At which share of Pt replaced by Ni does the lattice parameter c of AuPdPt2 (Pmm2) reach 4.841 Å, within 0.005 Å? This is determined by calculations with PBE in VASP. The available settings are limited to 0, 25, 50, 75 and 100 %.

At 50 %, 4.799 Å is obtained.

The value is below the target. A second run at 75 % is made to find the direction and gives 4.752 Å.

The linear estimate is about 28 %. Nearest setting: 25 %. Result: 4.819 Å.

The last two runs, joined by a straight line, put the target near 9 %. At 0 %, the nearest available setting, 4.843 Å is obtained.

The result lies within the tolerance of the target, so the search was ended after four runs.